To identify a crystal with a band gap of 2.095 eV (tolerance 0.100 eV) among 14 crystals that contain tellurium, TASK calculations were run in GPAW for one candidate at a time. The geometries used here were taken from earlier relaxations with LDA.

The following table gives the mean atomic mass of each candidate, which was available beforehand.

| candidate | structure | mean atomic mass (u) |
|---|---|---|
| Zn4TeSe3 | Cm | 78.25 |
| CdTe | zinc blende | 120.00 |
| Cd2TeS | P-4m2 | 96.12 |
| FeRuTe4 | P2/m | 111.22 |
| GeSb2Te3Se | Imm2 | 111.13 |
| Mg5Zn3Te2Se6 | P1 | 65.42 |
| Mg4TeSe3 | Cm | 57.72 |
| ZnCdTe2 | R3m | 108.25 |
| Pb3TeSeS | P3m1 | 143.37 |
| MgZnTe2 | R3m | 86.22 |
| Sc2GeTe3Se | Imm2 | 89.19 |
| HgZnTe2 | R3m | 130.29 |
| Hg6Te3SeS2 | Cm | 144.12 |
| Cd6Te3SeS2 | Cm | 100.03 |

Earlier results for crystals that contain tellurium showed that those with a higher mean atomic mass mostly had a smaller band gap. This guided the choice of candidates.

The initial candidate, Mg4TeSe3, gave a band gap of 4.396 eV. Since the value exceeded the target, the next candidate had a higher mean atomic mass. This was ZnCdTe2 (108.25 u), which gave 2.176 eV. With this result, the crystal that was looked for had been found.